Debye temperature of crystals of four elements: search for a target value

The aim is a crystal among 11 crystals of four elements whose Debye temperature is 436 K, within 20 K. The Debye temperature is obtained with MACE-MPA-0 in MACE for one candidate after another.

The mean atomic mass is already known for each candidate:

| candidate | structure | mean atomic mass (u) |
|---|---|---|
| ZnCdGe4O10 | Amm2 | 39 |
| Zn2BeHgS4 | P3m1 | 59 |
| Mg2ZnHgO4 | Amm2 | 47 |
| ZrHfV2N4 | P4/mmm | 53 |
| Mg3Si2GeSb6 | P31m | 78 |
| NbCrMo2N4 | P2/m | 49 |
| CaMgTi4O8 | Amm2 | 27 |
| Mg4TeSe2S | Pm | 52 |
| Ge2Sn2TeSe3 | Cm | 93 |
| Ta2Nb2CN3 | C2/m | 75 |
| Co6SiGeSn | P-6 | 64 |

For crystals of four elements, earlier results link the mean atomic mass to the Debye temperature: where the mean atomic mass is higher, the Debye temperature is mostly lower. The choice of candidates follows this. The search starts with CaMgTi4O8, which gives 613 K. This is too high, so a crystal with a higher mean atomic mass is next: Mg2ZnHgO4, at 47 u. It gives 305 K. A linear estimate from the last two results gives a mean atomic mass of about 38 u. Of the remaining candidates, ZnCdGe4O10 (39 u) is closest. It yields 445 K. The search ends with this crystal, which meets the target of 436 K after three runs.